Which of 11 crystals of space group P6_3/mmc reaches a density of 5.606 g/cm³? A deviation of up to 0.300 g/cm³ is accepted. The candidates are calculated one after the other, using LDA in VASP.

The table lists the known mean atomic mass of each candidate.

```
candidate	mean atomic mass (u)
KCl	37.3
KF	29.0
Rb	85.5
KBr	59.5
Tl	204.4
ZrP	61.1
Li	6.9
Cu	63.5
Ti3Be	38.2
WS2	82.7
Al3Ir	68.3
```

For crystals of space group P6_3/mmc, earlier results link the mean atomic mass to the density. A higher mean atomic mass mostly means a higher density. Candidates are chosen accordingly.

1. The first calculation is for WS2. The result is 7.970 g/cm³.
2. Since the value is too high, KBr follows. Its mean atomic mass of 59.5 u is lower. The calculation gives 2.440 g/cm³.
3. The last two results define a straight line. It reaches the target near a mean atomic mass of 72.8 u. Al3Ir is the nearest candidate left, at 68.3 u. It gives 7.575 g/cm³.
4. The value lies above the target. So the next candidate should have a lower mean atomic mass. ZrP is chosen, at 61.1 u. Its result is 5.690 g/cm³.

This is the crystal looked for. The search concludes.